Using Stillinger-Weber in LAMMPS 22 Jul 2025, I look for the share of Zn replaced by Hg at which the volume per atom of ZnS (zinc blende) equals 22.29 Å³, within 0.30 Å³. For this exercise, runs are possible at 0, 25, 50, 75 and 100 % only.

The first calculation is at 0 %. It gives 19.75 Å³. My first run already used a setting at one end of the range, and its value came out too low. That leaves only settings on one side, so I try 25 % next. It gives 21.16 Å³. Drawing a straight line through the last two results, I expect the target near 45 %. I run the closest available setting, 50 %, and get 22.31 Å³. That is within the tolerance, which ends the search.